The target for SiGeO4 (I4_1md) is a minimum optical phonon frequency of 192 cm⁻¹, within 1 cm⁻¹. The setting to find is the strain along [001] under uniaxial stress, and PET-MAD-S 1.6 calculations in UPET are used for it. The available settings are -2, -1, 0, +1 and +2 %, and no others.

The first run, at 0 %, gives 201 cm⁻¹. The value is above the target. To see which way the setting acts, we try -2 % and get 191 cm⁻¹. Good enough. The search is finished.